This brief records a search among 12 films with (100) faces for an ionisation energy of 6.957 eV (tolerance 0.090 eV). Each candidate is calculated in turn with VASP at the PBEsol level. Prior to these calculations, all structures were relaxed using PBE. Values of the band gap, known from earlier calculations, are listed for all candidates below.

| candidate | crystal structure | film | band gap (eV) |
|---|---|---|---|
| AlGaO3(100) | C2/m | 17.9 Å | 3.0 |
| In2TeS(100) | Pmn2_1 | 8.5 Å | 1.1 |
| GaInTeSe(100) | C2 | 12.7 Å | 0.8 |
| Cd3Te2S(100) | I-4m2 | 9.1 Å | 1.1 |
| SiO2(100) | Pna2_1 | 10.3 Å | 2.3 |
| ScInO3(100) | C2/m | 17.3 Å | 2.3 |
| Cd3TeSeS(100) | Imm2 | 4.4 Å | 1.6 |
| Al3AsN2(100) | Imm2 | 4.9 Å | 0.9 |
| SnO2(100) | rutile | 12.1 Å | 1.3 |
| Sn2SeS(100) | Pmn2_1 | 4.1 Å | 0.8 |
| ZnCd2Se3(100) | I-4m2 | 8.5 Å | 1.4 |
| LiBeAs(100) | P4/nmm | 5.6 Å | 0.5 |

In earlier results for films with (100) faces, the band gap and the ionisation energy mostly rise together, so that a larger band gap tends to accompany a higher ionisation energy. This informs the choice of candidate.

The first result, for GaInTeSe(100), is 5.117 eV. Since the value falls short of the target, the next candidate has a larger band gap. This is SiO2(100) (2.3 eV), which yields 6.995 eV. This crystal therefore meets the requirement, and the search concludes after two runs.